For Se2C (Pa-3), the pressure giving a lattice parameter a of 6.63 Å, within 0.03 Å, is located through r2SCAN+rVV10 calculations in the unnamed plane-wave code. The available settings are limited to 0, 1.5, 3 and 6 GPa. No other values can be run.

A first calculation at 0 GPa yields 7.06 Å. The value is too high. Since pressure usually shortens the lattice parameters, the next run uses 1.5 GPa, which gives 6.78 Å. A linear estimate from the last two runs puts the target at about 2.3 GPa. The run at 3 GPa, the closest setting, gives 6.61 Å. This is close enough to 6.63 Å. The search is complete.

The table gives every run from the preceding steps, ordered as they were performed.

| pressure (GPa) | a (Å) |
|---|---|
| 0 | 7.06 |
| 1.5 | 6.78 |
| 3 | 6.61 |